This search seeks the pressure at which the lattice parameter a of Fe2SiSn (P-6m2) equals 5.14 Å within 0.01 Å, computed with CHGNet 0.3.0 in the chgnet package. The accessible settings are restricted to 0, 3, 6 and 9 GPa.

We begin at 0 GPa and obtain 5.22 Å. The value is too high. Since pressure usually shortens the lattice parameters, the next setting is 3 GPa, which gives 5.17 Å. Linear estimation puts the target at about 4.8 GPa. The nearest setting available is 6 GPa, giving 5.14 Å. This meets the target of 5.14 Å within tolerance, ending the search after three runs.